We seek the pressure for which the calculated maximum zone-centre phonon frequency without LO shift of Li2Te (antifluorite) equals 353 cm⁻¹ within 4 cm⁻¹. All runs use PBEsol in the unnamed code. For this question, the available settings are 0, 2, 4 and 6 GPa only.

At 0 GPa, the starting point, the result is 305 cm⁻¹. An extreme setting was used first, and the value it produced is below the target. Because no setting lies further out, the search proceeds inward to 4 GPa, which gives 356 cm⁻¹. This meets the target of 353 cm⁻¹ within the tolerance. The search is complete. Linear interpolation between the runs places the exact value 353 cm⁻¹ at roughly 3.76 GPa.